## The formation energy of crystals that contain tin: picking a crystal that meets a target

We are looking for a formation energy of -2.7839 eV/atom, within 0.1000 eV/atom, among 13 crystals that contain tin. The formation energy is calculated for one crystal at a time, with PBEsol in CP2K. Each candidate's mean atomic mass is known in advance and listed here.

```
candidate   structure  mean atomic mass (u)
BaTi2SnO6      P4/mmm                    45
Si3Ge6Sn           Cm                    64
AuSn        NiAs type                   158
HfSn2N4        P2_1/m                    67
SrCaTiSnO6        I-4                    39
Ge9Sn2C            Cm                    75
Ge3SnSe4         Cmmm                    82
GeSn             C2/m                    96
Si2SnPbO8        Pmmm                    43
Na2AgSn         F-43m                    68
KScSn2O6       P4/mmm                    42
Cu5AuSn6        P-3m1                   102
Si4Ge4SnC          Cm                    53
```

This trend holds for crystals that contain tin in earlier results: a higher mean atomic mass mostly comes with a higher formation energy. It helps us decide which candidate to try.

First up is Si2SnPbO8, with a result of -1.7695 eV/atom. Too high a result points to a lower mean atomic mass, and SrCaTiSnO6, at 39 u, is calculated next, yielding -2.7066 eV/atom. That matches the target of -2.7839 eV/atom, so the search ends with this crystal.